**Which pressure gives SnC (P6_3mc) the wanted density**

Here I determine the pressure at which SnC (P6_3mc) reaches a density of 6.750 g/cm³, within 0.040 g/cm³, by calculation with PET-OMat-S in UPET. The settings available to me are 0, 4, 8, 12 and 16 GPa, and nothing in between.

At 0 GPa I obtain 6.618 g/cm³. With the value too low, I use the fact that pressure raises the density and pick 4 GPa next. This gives 6.824 g/cm³. The target of 6.750 g/cm³ lies between the results for 0 GPa and 4 GPa, which are neighbouring settings, but neither result is within the tolerance. The closest is 4 GPa, with 6.824 g/cm³. A straight line between the two results reaches the target at about 2.6 GPa.